Calculations with PET-OMAD-S+D3(BJ) in UPET 0.3.1 were used to find at which biaxial strain in the (0001) plane the density of MgZn2S3 (P3m1) came to 3.486 g/cm³, within 0.006 g/cm³. The calculations could be set up only at the following settings: 0, +1, +2 and +3 %.

At +2 %, the first result was 3.443 g/cm³. The value so far was too low. Since stretching a crystal usually lowers its density, the next run used 0 %, which gave 3.530 g/cm³. From the last two runs, a linear estimate placed the target near +1.0 %. The closest setting that could be used was +1 %, where the value was 3.486 g/cm³. This met the target within the tolerance. In all, three runs were made.

The runs described above are collected in the table below, in the order in which they were performed.

```
strain (%)  density (g/cm³)
2                     3.443
0                     3.530
1                     3.486
```